The biaxial strain in the (0001) plane at which the density of La4Ti3O12 (R-3) reaches 6.48 g/cm³, within 0.01 g/cm³, is sought here by calculations with CHGNet 0.3.0+D3(BJ) in the chgnet package. The settings considered here are restricted to -2.25, -1.5, -0.75 and 0 %.

At 0 %, a value of 6.38 g/cm³ is obtained. It is known that stretching a crystal usually lowers its density. With the current value too low, the calculation was therefore repeated at -0.75 %, which yielded 6.43 g/cm³. From a straight line through the two most recent results, the target is expected at about -1.50 %. The run is made at -1.5 %, the nearest available setting, and gives 6.48 g/cm³. The target of 6.48 g/cm³ is thus reached at -1.5 %, with 6.48 g/cm³.